Among 15 crystals of space group P-6m2, we look for a density of 6.20 g/cm³. Anything within 0.30 g/cm³ will do. The density comes from PET-OMat-S+D3(BJ) calculations in UPET, done for one candidate after another. We already know the mean atomic mass for every candidate. Here it is:

| candidate | mean atomic mass (u) |
|---|---|
| GaTlSeS | 96.3 |
| AlBPN | 20.7 |
| HgPbSe2 | 141.4 |
| Al4SbPS3 | 39.6 |
| GaSe | 74.3 |
| GeC3 | 27.2 |
| SiC3 | 16.0 |
| CsZnAs | 91.1 |
| CaCdAsCl | 65.7 |
| WSeS | 98.3 |
| WMoSe2S2 | 83.6 |
| AlB3As4 | 44.9 |
| W2TeSe3 | 122.0 |
| In2SeS | 85.2 |
| SnC3 | 38.7 |

Among crystals of space group P-6m2, a higher mean atomic mass mostly goes with a higher density. This guides our choice.

We start with In2SeS. The result is 5.08 g/cm³. Since the value is too low, a crystal with a higher mean atomic mass is chosen next. This is GaTlSeS, with 96.3 u, and it gives 6.17 g/cm³. We have found the crystal we were looking for. The search is over.